### Finding a crystal with the right shear modulus among crystals that contain niobium

Among 11 crystals that contain niobium, we are looking for one with a shear modulus of 100.9 GPa, within 3.0 GPa. We compute the shear modulus for one crystal after another, using PET-MAD-S 1.6 in UPET. Earlier calculations give us the volume per atom of every candidate, as listed here:

| candidate | volume per atom (Å³) |
|---|---|
| Ta2NbC3 (Immm) | 11.2 |
| NbMo2N3 (P6_322) | 10.3 |
| Hf3Ta2NbC6 (C2/m) | 11.7 |
| Nb4AsN3 (C2) | 12.7 |
| ZrHf2Nb2N5 (I4mm) | 11.4 |
| Ta5NbC6 (P-3m1) | 11.1 |
| BaNbO3 (cubic perovskite) | 13.8 |
| HfNb3Si4 (Pm) | 15.6 |
| NbRu2 (I4/mmm) | 15.1 |
| Ta2NbW3C5 (P1) | 11.3 |
| Ta4Nb4As3P5 (Pm) | 16.5 |

Earlier results for crystals that contain niobium show that those with a larger volume per atom mostly have a lower shear modulus, and we use this to guide the choice.

Starting with Hf3Ta2NbC6, the shear modulus is 161.9 GPa.

The result exceeds the target, so a larger volume per atom is needed. HfNb3Si4 has 15.6 Å³ and gives 109.2 GPa.

A straight line through the two latest results crosses the target at a volume per atom of about 16.2 Å³. So we pick Ta4Nb4As3P5, with 16.5 Å³, and get 99.2 GPa.

So this crystal is the one we wanted, and we are done.